MS1 calculations in VASP 6.6.1 are used to find the pressure at which the lattice parameter a of HgO (rock salt) equals 4.798 Å to within 0.008 Å. Runs are available at 0, 4, 8, 12 and 16 GPa and at no other settings.

We begin at 0 GPa and obtain 4.893 Å.

The value obtained so far is too high. Since pressure usually shortens the lattice parameters, the next run uses 4 GPa, which gives 4.845 Å.

From the last two results, a linear estimate places the target at roughly 7.9 GPa. The run at 8 GPa, the nearest available setting, yields 4.803 Å.

That is within the tolerance, and the search stops here, after three runs in total.

The following table gathers the runs described above, kept in the order in which they were done.

\begin{tabular}{lr}
\hline
pressure (GPa) & a (Å) \\
\hline
0 & 4.893 \\
4 & 4.845 \\
8 & 4.803 \\
\hline
\end{tabular}